AlCuO2 (R-3m): setting the longitudinal speed of sound by pressure

The question is which pressure brings the longitudinal speed of sound of AlCuO2 (R-3m) to 7.62 km/s, within 0.01 km/s. Calculations with PET-OMAD-S in UPET 0.3.1 answer it. Runs are possible only at 0, 2, 4 and 6 GPa.

The first run, at 2 GPa, gives 7.50 km/s. This undershoots the target. A second setting, 4 GPa, tests the direction. The result is 7.57 km/s. A straight line through the last two results points to roughly 5.4 GPa. The next run uses 6 GPa, the nearest setting. It yields 7.62 km/s. The value falls inside the tolerance. The search took three runs in all.